Calculations with PET-OMat-S in UPET determine at which share of S replaced by Se the formation energy of TaCu3S4 (P-43m) reaches -0.61 eV/atom within 0.01 eV/atom. Computations were restricted to 0, 25, 50, 75 and 100 %.

The first run, at 50 %, gives -0.58 eV/atom. Too high, but with one run the direction is unknown. A second run at 100 % gives -0.52 eV/atom.

From a straight line through the last two results, the target lies at about 25 %. We run at 25 %, the nearest setting available, and obtain -0.61 eV/atom. The result matches the target of -0.61 eV/atom within tolerance, and no further runs are needed.